The question is at which share of In replaced by Sc the lattice parameter c of YAl2InN4 (P3m1) reaches 11.08 Å, within 0.02 Å. We answer it with PBE calculations in VASP. The available runs are at 0, 33.3, 66.7 and 100 % only.

We start at 33.3 % and get 11.04 Å. This is below the target, and one run is not enough to know which way to move. At 100 % the result is 10.71 Å. The result moved away from the target, so the next run is at 0 %, the other way: 11.08 Å. That is within the tolerance, so the search stops here.